We look for a crystal among 11 crystals that contain cadmium whose longitudinal speed of sound is 4.290 km/s, to within 0.100 km/s. Each candidate is calculated separately with MACE-MPA-0, using MACE 0.3.16. The table below lists the volume per atom of each candidate, known from earlier calculations.

```
candidate     structure  volume per atom (Å³)
Ca3Cd8            Im-3m                26.342
MgZn3Cd2S6         P31m                22.625
ZnCdGeO4           Pmma                12.236
BaCdO2           P4/mmm                18.000
ZnCdSn2O4            Pm                16.355
ZnAl2Ga2CdO8       Imm2                10.821
Mg6ZnCdSe8         C2/m                21.055
CdO            wurtzite                17.035
Cd4SiGeO8           I-4                14.718
La2TlCdAg4       P4/mmm                24.560
Cd5TeSe2S2        I-4m2                29.746
```

Among crystals that contain cadmium, a larger volume per atom mostly goes with a lower longitudinal speed of sound, as earlier results show. We use this to choose which candidate to calculate.

We begin with La2TlCdAg4. Result: 2.865 km/s. That is too low, so a crystal with a smaller volume per atom is next: CdO, with a volume per atom of 17.035 Å³. It gives 4.299 km/s. This value matches the target of 4.290 km/s, so the crystal is the one sought, and we stop here.